Which biaxial strain in the (001) plane brings InAg (Pm) to the target volume per atom?

The aim is to find the biaxial strain in the (001) plane at which InAg (Pm) reaches a volume per atom of 21.591 Å³, to within 0.005 Å³. We use SevenNet-l3i5 calculations, run in SevenNet. The settings we can compute are limited to -1.6, -0.8, 0, +0.8 and +1.6 %.

We start at 0 %, which gives 21.567 Å³.

The value so far is too low. Since stretching a crystal usually gives it more volume, the next setting to try is +0.8 %, which gave 21.593 Å³. With that, the result is within the tolerance and the search is done.